Target: an in-plane stress of 0.7 GPa, within 0.2 GPa, for Na3Li3I2Cl4 (P2/m). Setting varied: biaxial strain in the (100) plane. Method: PET-MAD-S 1.6+D3(BJ) in UPET. Calculations are available only at -3, -1.5, +1.5 and +3 %.

Run one, at +3 %: 1.4 GPa. It is known that more stretching needs more tensile stress. The value so far is too high, so the search continues with +1.5 %, which yields 0.7 GPa. This matches the target within the tolerance. The search ends here, after two runs.